Among 15 sheets that contain sulfur, which has an electron affinity of 4.668 eV? We accept a deviation of 0.090 eV. The electron affinity comes from PBE calculations in CP2K, one candidate at a time. All crystal structures had been relaxed with PBE+D3(BJ) before these calculations. Each candidate's band gap, taken from earlier calculations:

| candidate | form | band gap (eV) |
|---|---|---|
| WS3 | 3 layers | 1.1 |
| Hf2TiSnS8 | single layer | 0.7 |
| WS2 | turned 180°, S over a hollow | 1.5 |
| ZrHf3Se4S4 | single layer | 0.7 |
| PtS2 | turned 180°, S over S | 1.4 |
| PtSn2Se4S2 | single layer | 1.1 |
| PtSnS4 | 3 layers | 1.0 |
| Hf4PtSe2S8 | single layer | 0.9 |
| ZrHfS4 | single layer | 1.1 |
| HfSn2S6 | 2 layers | 0.9 |
| Sb2S3 | single layer | 1.2 |
| NbMoS4 | single layer | 0.0 |
| W2SeS3 | single layer | 1.9 |
| HfPt2S6 | 2 layers | 1.0 |
| WMo2S6 | single layer | 1.7 |

For sheets that contain sulfur, earlier results show that a larger band gap mostly goes with a smaller electron affinity. This guides the choice. First comes NbMoS4, with a result of 5.910 eV. That is too high. So we take a crystal with a larger band gap: Hf2TiSnS8, at 0.7 eV. It gives 5.927 eV. The rule of thumb failed for Hf2TiSnS8. Its result is further from the target, so band gap is not the whole story. The search continues. We need to come down, so we choose PtS2, whose band gap is larger, at 1.4 eV. This gives 4.582 eV. That matches the target of 4.668 eV. The search ends here.